Target minimum direct gap among crystals that contain sulfur

Goal: a minimum direct gap of 2.445 eV, within 0.090 eV, among 12 crystals that contain sulfur. One candidate per run, calculated with HSE06 in the unnamed code. Candidates and their known mean atomic mass:

| candidate | structure | mean atomic mass (u) |
|---|---|---|
| Cu2ZnSnS4 | I-42m | 54.93 |
| GaAg2BS4 | I-4 | 53.06 |
| SnPb3S4 | C2/m | 108.57 |
| Sc2S3 | C2/m | 37.22 |
| MgCdS2 | P-4m2 | 50.21 |
| LiAgB2S4 | I-4 | 33.08 |
| BaTiS4 | C2/c | 52.24 |
| In2CuAgS4 | I-4 | 66.16 |
| MgZnS2 | P3m1 | 38.45 |
| Sr2MgS3 | P-3m1 | 49.29 |
| AlGaCu2Se2S2 | C2 | 55.73 |
| Bi4TeSO4 | Cmmm | 105.96 |

For crystals that contain sulfur, the minimum direct gap is mostly smaller where the mean atomic mass is higher, according to earlier results. The next candidate is chosen on this basis.

1. Starting with LiAgB2S4, the result is 3.458 eV.
2. To lower the result, AlGaCu2Se2S2 is tried, with a higher mean atomic mass of 55.73 u. It gives 2.182 eV.
3. From a straight line through the last two runs, the target lies near a mean atomic mass of 51.06 u. MgCdS2 (50.21 u) is nearest among the rest and gives 3.142 eV.
4. The linear estimate from the last two results is a mean atomic mass of about 54.22 u. The closest candidate left is Cu2ZnSnS4, at 54.93 u, which gives 1.260 eV.
5. The last two results give a linear estimate of about 51.96 u for the mean atomic mass, so BaTiS4, at 52.24 u, is next. It gives 2.467 eV.

This is the crystal being looked for. The search ends after five runs.